# Finding the pressure that gives GaTlTeSe (P4mm) a chosen density

Task: find the pressure that gives GaTlTeSe (P4mm) a density of 9.25 g/cm³, within 0.07 g/cm³. The answer comes from PBEsol calculations done in VASP. Only 0, 4, 6 and 8 GPa are possible as settings for the runs.

The first setting is 0 GPa, and it gives 7.88 g/cm³. So far the result is too low. It is known that pressure raises the density. This points to 6 GPa as the next setting, which gives 9.03 g/cm³.

A straight line through the last two points crosses the target at about 7.1 GPa. Of the available settings, 8 GPa is nearest. It gives 9.27 g/cm³. This is within the tolerance. The search is complete.